The task here is to find the biaxial strain in the (001) plane at which the minimum direct gap of Cd3Hg2Te3S2 (Cm) comes to 0.17 eV, within 0.01 eV. We answer it by calculation with r2SCAN in the unnamed code. The structures used here are not relaxed with the present method but had been relaxed earlier with LDA. For this question the available settings are -3, -1.5, 0, +1.5 and +3 %, and the answer must be drawn from among them.

A first calculation at 0 % yields 0.29 eV. Too high, then. To learn which way the value moves, a second run is made at -1.5 %, yielding 0.23 eV.

A linear estimate from the last two runs places the target near -3.0 %. We take the nearest available setting, -3 %, and obtain 0.17 eV. The result meets the target of 0.17 eV within the tolerance, which ends the search after three runs.